At which biaxial strain in the (0001) plane does the minimum direct gap of GaIn3O6 (R3) come to 3.099 eV, within 0.006 eV? The question is addressed by calculations with HSE06@PBE, carried out in GPAW. The geometries come from an earlier relaxation with PBEsol. Calculations are available only at -3, -2, -1 and 0 %, so the question can be answered only for these settings.

At 0 %, the initial calculation yields 2.981 eV. Because the opening run at the extreme end of the range already produced a value below the target, the search could move in one direction only. At -2 % the result was 3.088 eV. Further along in the same direction, at -3 %, the calculation gives 3.119 eV, as the previous step was too short. The target 3.099 eV falls between the results for -3 % and -2 %, which are adjacent settings. Both miss the tolerance. Closest: -2 %, at 3.088 eV. A straight line between the two results crosses the target near -2.4 %.

All calculations made in the course of the search appear in the following table, in chronological order.

```
strain (%)	minimum direct gap (eV)
0	2.981
-2	3.088
-3	3.119
```